Which of 10 crystals that contain gallium has a minimum optical phonon frequency of 44.35 cm⁻¹, within 4.00 cm⁻¹? The minimum optical phonon frequency is computed one candidate at a time with PBEsol in VASP.

Previous calculations provide the volume per atom for each candidate, listed below.

| candidate | volume per atom (Å³) |
|---|---|
| ZnGa2S4 (I-42m) | 20.21 |
| ZnGaNi2 (P4/mmm) | 11.69 |
| Mg3GaC (Pm-3m) | 16.73 |
| Ga2O3 (C2/m) | 10.58 |
| Ga4SbAs3 (P3m1) | 24.13 |
| GaAl3As4 (Pm) | 22.86 |
| Al2GaAs2P (Imm2) | 21.97 |
| GaB2Sb2As (Imm2) | 19.35 |
| Ga4InP5 (Cm) | 21.05 |
| AlGaIn2Bi2As2 (Pmm2) | 29.83 |

Among crystals that contain gallium, those with a larger volume per atom have mostly had a lower minimum optical phonon frequency in earlier results. That guides which candidate to try. I started with GaB2Sb2As. Its minimum optical phonon frequency comes out as 86.11 cm⁻¹. Since the value is too high, the next candidate is Ga4SbAs3, whose volume per atom is larger (24.13 Å³). Result: 39.58 cm⁻¹. A linear estimate from the last two points gives a volume per atom of about 23.64 Å³. GaAl3As4 (22.86 Å³) is nearest and gives 61.19 cm⁻¹. Short answer: no hit. If the results so far and the search rule hold, the wanted crystal should have its volume per atom between 22.86 Å³ and 24.13 Å³, and the untried candidates all lie outside that range. Closest result: Ga4SbAs3 with 39.58 cm⁻¹.